The aim is the biaxial strain in the (100) plane at which the band gap of WO3 (P4/ncc) comes to 0.938 eV, within 0.010 eV. The runs use vdW-DF in SIESTA. Structures come from a prior relaxation with PBE. Calculations are available only at -3, -1.5, 0, +1.5 and +3 %.

Starting at 0 %, the value is 0.714 eV.

This is too low, and a single run does not show which way to go. A second run at +1.5 % gives 0.509 eV.

A straight line through the last two runs reaches the target at about -1.6 %. The nearest available setting, -1.5 %, gives 0.932 eV.

This is within the tolerance, so the search ends.